Finding a match for a specified effective hole mass among crystals of space group Imm2

The goal was to identify which of 10 crystals of space group Imm2 has an effective hole mass of 0.352 mₑ to within 0.040 mₑ. For this purpose, the effective hole mass was calculated with r2SCAN in VASP 6.6.1, one candidate after another. For each candidate, the minimum direct gap obtained in earlier calculations is given in the table below.

```
candidate    minimum direct gap (eV)
Ga2Se2S                         1.87
MgSc2PbO6                       0.94
ScAlInN3                        2.55
Ga3Sb2As5                       1.33
AlIn2SbP2                       0.69
ZnSiO3                          3.25
ZnCd2Te2Se                      1.05
Si2GeSnO8                       3.48
SiGe9                           0.66
Ba3In2Se3O3                     0.78
```

Since earlier results for crystals of space group Imm2 show that a larger effective hole mass is mostly found where the minimum direct gap is larger, the search was directed accordingly. The search started with SiGe9, whose effective hole mass comes out as 0.073 mₑ. As the value lies below the target, the search continued with Ga3Sb2As5, which has a larger minimum direct gap of 1.33 eV and gives 0.350 mₑ. This crystal is therefore the one sought, and the search ended after two runs.